## Finding the biaxial strain in the (010) plane that gives Cu6SeS5 (Cm) a target density

The task was to determine at which biaxial strain in the (010) plane Cu6SeS5 (Cm) has a density of 4.96 g/cm³ to within 0.01 g/cm³. I answered it with PET-OMat-S runs in UPET. The available settings are limited to -2.4, -1.6, -0.8 and 0 %, and I have no runs at any other value.

I started at 0 % and obtained 4.93 g/cm³.
The last value was too low. Because stretching a crystal usually lowers its density, I chose -0.8 % for the next run, and it gave 4.97 g/cm³.
The result lies within the tolerance of the target, so no further runs are needed.